## Searching crystals of space group Cmmm that contain silicon for a crystal with a given mean nearest-neighbour distance

This report follows a search among 9 crystals of space group Cmmm that contain silicon. The target is a mean nearest-neighbour distance of 2.3302 Å within 0.0300 Å, and we calculate each candidate with r2SCAN in the unnamed code.

Below, we list the mean atomic mass of each candidate, available before the search.

\begin{tabular}{lr}
\hline
candidate & mean atomic mass (u) \\
\hline
Ta2SiGe & 115.65 \\
TiSi3O8 & 21.68 \\
SiGe2SnO8 & 35.00 \\
CdCo6Cu2Si3 & 56.45 \\
Ni3PtSi8 & 49.65 \\
TaWSi2Ge2 & 94.37 \\
SiSn3O8 & 42.68 \\
Li2CdCo6Si3 & 47.01 \\
LaCdNiSi & 84.52 \\
\hline
\end{tabular}

The choice follows a trend from earlier results for crystals of space group Cmmm that contain silicon: where the mean atomic mass is higher, the mean nearest-neighbour distance is mostly larger. Our first calculation, for LaCdNiSi, yields a mean nearest-neighbour distance of 2.5770 Å. The last value lies above the target, so the next candidate needs a lower mean atomic mass. We choose CdCo6Cu2Si3 (56.45 u), which gives 2.3589 Å. The result identifies this crystal as the one sought, which completes the search.